The aim is to identify, among 15 crystals that contain rhodium, a crystal whose longitudinal speed of sound is 5.5 km/s within 0.1 km/s. Calculations with r2SCAN in the unnamed code are performed on one candidate at a time.

The volumes per atom of the candidates are known from previous calculations and are given below.

| candidate | volume per atom (Å³) |
|---|---|
| Al2RhRu (Heusler) | 13.2 |
| AgRhRu2 (P3m1) | 14.5 |
| Al2RhMo (P4/mmm) | 14.2 |
| Pt5Rh3 (I4/mmm) | 14.7 |
| LiSc2Rh (Heusler) | 17.5 |
| PtRhIr2 (P4mm) | 14.4 |
| TaCo2Rh (P4/mmm) | 12.7 |
| Ag2RhIr (P3m1) | 15.5 |
| TiAlRhRu (P4mm) | 13.9 |
| Al4Rh3Ru (Im-3m) | 13.2 |
| AgRhIr2 (P3m1) | 14.8 |
| Ni2Rh7 (P-31m) | 13.2 |
| AlNiRh (P3m1) | 12.7 |
| V3Rh5 (Amm2) | 13.4 |
| TiAl2Rh (P3m1) | 15.3 |

The choice of candidates rests on earlier findings for crystals that contain rhodium, according to which their volumes per atom and longitudinal speeds of sound mostly vary in opposite directions.

The first candidate is V3Rh5, and its longitudinal speed of sound comes out at 6.3 km/s. The value lies above the target. The next candidate is therefore Pt5Rh3, with a larger volume per atom of 14.7 Å³, and its calculation yields 4.7 km/s. A linear estimate from the last two results puts the target near a volume per atom of 14.1 Å³. Of the candidates still available, Al2RhMo, at 14.2 Å³, is closest, and its calculation yields 6.7 km/s. A straight line through the last two results places the target at a volume per atom of about 14.5 Å³. Among the remaining candidates, AgRhRu2 comes nearest, with 14.5 Å³, and gives 5.5 km/s. Accordingly, this is the crystal sought, and no further candidates need to be examined.